I search for the strain along [010] under uniaxial stress that gives ZrTi2N3 (Immm) a mean nearest-neighbour distance of 2.121 Å, within 0.001 Å. The runs use PET-MAD-S 1.6 in UPET. The available runs cover -3, -2, -1 and 0 %, with nothing in between.

The first result, at 0 %, is 2.140 Å. At this point the result is too high, and stretching a crystal usually moves its atoms apart. That points to -2 %, and the run there gives 2.127 Å.

Going by a straight line through the last two points, the target lies at about -2.9 %. So I take -3 %, the nearest setting, which gives 2.121 Å. That is within the tolerance, and the search stops here.